Finding the strain along [1-100] under uniaxial stress at which AsI3 (R-3) reaches a target volume per atom

For AsI3 (R-3), we searched for the strain along [1-100] under uniaxial stress yielding a volume per atom of 36.894 Å³ within 0.040 Å³, with each run calculated at the rev-vdW-DF2 level in VASP. Runs can be carried out only at -1, 0, +1 and +2 %, with no intermediate settings.

The first run, at 0 %, gives 36.786 Å³.

With the current value too low, the choice of the next setting follows from the fact that stretching a crystal usually gives it more volume. Accordingly, +1 % is calculated next and yields 36.984 Å³. Although the target of 36.894 Å³ falls between the results for 0 % and +1 %, which are neighbours among the available settings, neither lies within the tolerance. We therefore report +1 % as the closest setting, with 36.984 Å³. A straight line through the two results crosses the target at about +0.5 %.